**WMo3N4 (P-6m2) and the strain along [11-20] under uniaxial stress needed for a target transverse strain**

This search asks which strain along [11-20] under uniaxial stress gives WMo3N4 (P-6m2) a transverse strain of -0.169 %, to within 0.040 %. Each step is a PBEsol calculation in the unnamed plane-wave code. Only the settings -1.6, -0.8, +0.8 and +1.6 % are available for calculation.

The search opens at +1.6 % with a result of -0.359 %.

So far the result is too low, and physics points the way: a crystal that is stretched in one direction usually shrinks across it. The search therefore tries -0.8 % and obtains 0.181 %.

Fitting a straight line to the last two runs, we expect the target at about +0.76 %. The run at +0.8 %, the nearest setting, returns -0.180 %.

That is within the tolerance, so the search stops here.